**Target linear thermal expansion coefficient at 300 K of Mg2FeH6 (Fm-3m): scan over pressure**

The linear thermal expansion coefficient at 300 K of Mg2FeH6 (Fm-3m) was to be brought to 10.42 ×10⁻⁶/K, within 0.50 ×10⁻⁶/K, by choice of the pressure. The runs used PBEsol in Quantum ESPRESSO. Runs were possible only at the following settings: 0, 5, 10 and 20 GPa.

The first run, at 0 GPa, gave 18.05 ×10⁻⁶/K. After the first run at an extreme setting gave a value that was too high, the search was limited to settings on one side. The result for 10 GPa was 10.59 ×10⁻⁶/K. That met the target of 10.42 ×10⁻⁶/K within the tolerance, so the search stopped.